A target density among crystals that contain sulfur

Among 17 crystals that contain sulfur, which one has a density of 7.28 g/cm³? The tolerance is 0.10 g/cm³. Candidates are calculated one after another with PBE in VASP. The table below lists the mean atomic mass of each candidate, which is already known.

```
candidate,mean atomic mass (u)
SnPb3S4 (P4/mmm),108.6
Zn3Cd5SeS7 (R3m),66.3
TiSO5 (Pnma),22.8
BaSc2ZrS4 (C2/m),55.8
Zn3Cd3TeS5 (P3m1),68.4
MnCoS2 (R-3m),44.5
ZnGeSeS (Pmm2),62.3
SmTiSO2 (P4/mmm),52.5
Cu2AgTeS3Cl (Cm),61.8
Mg2Cd4Se5S (P3m1),77.1
Cd8Te3Se3S2 (Pmm2),98.9
Mg3Sn2S2 (R-3m),53.5
Zn6TeSe2S3 (P4/mmm),64.5
Hg4Se3S (Cm),133.9
Hg7SeS6 (R3m),119.7
Zn5Te2SeS2 (Imm2),72.5
LiZrS2 (R3m),40.6
```

The choice of candidates follows a trend seen in earlier results for crystals that contain sulfur. In these, a higher mean atomic mass usually comes with a higher density.

We start with Zn3Cd3TeS5. The calculation gives 4.62 g/cm³. This is too low. A crystal with a higher mean atomic mass is next: Hg4Se3S, with 133.9 u. It gives 7.44 g/cm³. A straight line through the last two results puts the target at a mean atomic mass of about 130.2 u. Of the crystals left, Hg7SeS6 comes nearest with 119.7 u, and it gives 7.21 g/cm³. This crystal meets the requirement. The search ends after three runs.